This part of the data set asks at which pressure the width of the top valence band of KCl (CsCl type) reaches 2.69 eV, within 0.10 eV. The answer comes from calculations with PBEsol in the unnamed code. The data set contains runs for -2, -1, 0, 0.9, 2.1, 4.5, 9, 15, 22.5 and 30 GPa, and for no other settings.

Starting at 0 GPa, the calculation gives 1.54 eV.
This is too low. With one run it is not yet clear which way to go, so a second run is made at 9 GPa. It gives 2.30 eV.
Drawing a straight line through the last two results puts the target near 13.62 GPa. The closest setting that can be used is 15 GPa, and it gives 2.64 eV.
The result is within the tolerance, so the search stops here.

Below, the runs described in this section are gathered in one table, kept in the order in which they were made.

```
pressure (GPa)  top valence band width (eV)
0                                      1.54
9                                      2.30
15                                     2.64
```